Locating the pressure that sets the effective hole mass of Zn4SiGeSn2O12 (R3)

The aim was to find the pressure that brings the effective hole mass of Zn4SiGeSn2O12 (R3) to 2.634 mₑ, within 0.002 mₑ. The calculations used PBE in the unnamed code. The accessible settings are restricted to 0, 2.5, 5 and 10 GPa.

At 0 GPa, the first calculation gave 2.638 mₑ.

Starting at the limit of the range, the first run gave too high a value. The remaining settings all lie on one side of it. Of these, 2.5 GPa comes next. Its run gives 2.634 mₑ. This lies within the tolerance of the target value. No further runs are needed.